**Searching crystals of two elements for a given longitudinal speed of sound**

The question is which of these 12 crystals of two elements has a longitudinal speed of sound of 5.286 km/s, within 0.060 km/s. The longitudinal speed of sound is calculated with SevenNet-l3i5 in SevenNet 0.13.0, one candidate at a time. Earlier calculations give the mean nearest-neighbour distance for every candidate, listed below.

```
candidate	structure	mean nearest-neighbour distance (Å)
FeW3	Fm-3m	2.707
PtW3	Cu3Au type	2.827
Sr2Si	antifluorite	3.330
LaSe	rock salt	3.052
TiMo7	Cmmm	2.723
InNi3	I4/mmm	2.613
Ti3Co5	Im-3m	2.517
AuPt7	Fm-3m	2.826
CoRh	Fd-3m	2.609
CoRh	Imma	2.577
FePt3	Cu3Au type	2.756
Al5Ni2	P6_3/mmc	2.413
```

In earlier results for crystals of two elements, the mean nearest-neighbour distance and the longitudinal speed of sound mostly move in opposite directions. A larger mean nearest-neighbour distance therefore points to a lower longitudinal speed of sound, and that guides the choice.

I started with LaSe and got a longitudinal speed of sound of 4.218 km/s. That is too low, so the next pick has a smaller mean nearest-neighbour distance: FeW3, with 2.707 Å. It gives 4.528 km/s. To bring the value up, the next candidate has a smaller mean nearest-neighbour distance: Al5Ni2 (2.413 Å). The result is 6.224 km/s. A straight line through the last two results puts the target at a mean nearest-neighbour distance of about 2.576 Å. Of the remaining candidates, CoRh (Imma) comes closest with 2.577 Å, and it gives 5.258 km/s. This is close enough to 5.286 km/s, and the search ends here after four runs.